Using VASP with PBEsol, we search for the thickness of a film with (11-20) faces at which the ionisation energy of GaAgBrN (R3m) equals 5.49 eV within 0.04 eV. Calculations can only be run at the following settings: 5, 6.6, 8.3 and 10 Å.

A first run at 10 Å yields 6.23 eV.

At the extreme setting the value is too high. With no setting further out to try, the search has to continue on the opposite side, and 6.6 Å is the next candidate. Its result is 5.75 eV.

Not far enough yet, so the next run goes further, to 5 Å. The result is 5.50 eV.

That is within the tolerance, so the search finishes after three runs.